### Picking from crystals of four elements the crystal closest to a target band gap

Target: a band gap of 4.129 eV, give or take 0.080 eV. Candidates: 10 crystals of four elements. Method: LDA (VWN) in FLEUR, one crystal per run. All structures were first relaxed with PBE. The calculations here then started from them.

For each candidate we already have the mean atomic mass:

| candidate | mean atomic mass (u) |
|---|---|
| InNiAu2Sn (P3m1) | 137.23 |
| PbSbAsO6 (P312) | 55.54 |
| SrTi2PbO6 (P4/mmm) | 48.65 |
| GaBSbAs (P3m1) | 69.30 |
| Cd2Pt10AsP (I4/mmm) | 162.97 |
| Cs2HgPbF6 (P4/mmm) | 78.76 |
| LuYSe2F2 (R-3m) | 76.64 |
| LaYAl2O6 (Imm2) | 37.78 |
| Zr2TiVSi4 (Pmm2) | 49.20 |
| Cs2CdHgF6 (Fm-3m) | 69.28 |

Among crystals of four elements, a higher mean atomic mass has mostly gone with a smaller band gap in earlier results, so the search uses that.

We start with SrTi2PbO6, which gives 1.784 eV.

The result is below the target, so we move to a lower mean atomic mass. LaYAl2O6 has 37.78 u and gives 4.077 eV.

LaYAl2O6 gives 4.077 eV, which meets the target of 4.129 eV. That took two runs.